Runs with PBEsol in the unnamed code were used to locate the biaxial strain in the (001) plane at which the minimum direct gap of Zn2GaPN4 (I-4) equals 2.87 eV to within 0.01 eV. We can run the calculations at 0, +1, +2 and +3 % and at no other setting.

A first calculation at 0 % returns 2.92 eV. The first result, taken at the outermost setting, exceeded the target. The search can only move one way from there, so +2 % followed, giving 2.83 eV. A linear estimate from the last two points puts the target near +1.1 %. The closest setting that can be run is +1 %, and it gives 2.87 eV. That is within the tolerance, so the search stops here.

All runs mentioned so far are collected below in the order they were run.

<table>
<tr><th>strain (%)</th><th>minimum direct gap (eV)</th></tr>
<tr><td>0</td><td>2.92</td></tr>
<tr><td>2</td><td>2.83</td></tr>
<tr><td>1</td><td>2.87</td></tr>
</table>